We look for the biaxial strain in the (001) plane at which ReSeS (P-1) has a strain normal to the plane of -2.227 % (to within 0.200 %), using PET-OMat-S+D3(BJ) in UPET 0.3.1. Runs can be performed at -2, -1, +1 and +2 %, but not at any intermediate setting.

We start at -2 %, which gives 2.287 %. So far the value is too high. We know that a crystal that is stretched in a plane usually gets thinner across it, so the search continues with +1 % and obtains -1.120 %.

Drawing a straight line through the latest two points puts the target near +2.0 %. At +2 %, the closest setting, the result is -2.114 %. This matches the target of -2.227 % within the tolerance, so the search ends.